# The effective electron mass of crystals that contain zirconium and the search for a target value

The task is to find, among 15 crystals that contain zirconium, a crystal with an effective electron mass of 0.36 mₑ within 0.05 mₑ. We calculate one candidate after another with r2SCAN, using VASP. The crystal structures come from an earlier relaxation with PBE. Each candidate's minimum direct gap is known from earlier calculations. The values are as follows.

```
candidate          structure  minimum direct gap (eV)
ZrGeO4                 P-4m2                     1.45
ZrHfSiGeO8               I-4                     4.75
CaZrO3      cubic perovskite                     4.21
ZrTiGe2O6               P4mm                     3.17
KZr2AlO6                Amm2                     3.91
Mg2ZrGeO6                 R3                     4.74
ZrHfO4                    Pc                     4.74
Zr2HfTiO8              P-4m2                     2.66
PbZrO3                  Amm2                     3.34
ZrHfPb2O6               P4mm                     2.86
CaZrSO2               P4/mmm                     3.06
Sr2ZrHfO6               Amm2                     4.43
ZrPbSeO2              P4/mmm                     1.48
ZrTi5N4O6                 Cm                     2.04
Sr2CaZr2O7              I4mm                     3.94
```

The choice follows a trend from earlier results. In crystals that contain zirconium, the effective electron mass is mostly larger when the minimum direct gap is larger.

We begin the search with Sr2ZrHfO6. Its effective electron mass comes out as 0.60 mₑ.

With the result above the target, we turn to a smaller minimum direct gap. The candidate KZr2AlO6 has a minimum direct gap of 3.91 eV and gives 0.63 mₑ.

With KZr2AlO6, the result moves the wrong way, contrary to the rule of thumb. This shows that more than the minimum direct gap matters, so we keep searching. To bring the result down, we look for a crystal with a smaller minimum direct gap. PbZrO3, at 3.34 eV, gives 0.36 mₑ.

The search stops here, after three runs, because this crystal meets the target closely enough.